Finding the pressure that gives LiInCuS3 (Imm2) the wanted mean nearest-neighbour distance

So here's the problem: for LiInCuS3 (Imm2), what pressure gives a mean nearest-neighbour distance of 2.371 Å, to within 0.002 Å? We'll work it out with PBEsol calculations in CP2K. The set of possible runs is limited to 0, 1.5, 3, 4.5 and 6 GPa.

We start at 0 GPa and get 2.382 Å.

The current value is too high. It is known that pressure usually brings the atoms closer together. Following that, the next setting is 3 GPa, with a result of 2.359 Å.

Using a straight line through the two latest runs, we'd expect the target at about 1.4 GPa. We run the nearest setting, 1.5 GPa, and get 2.371 Å.

That meets the target of 2.371 Å within the tolerance. The search took three runs in total.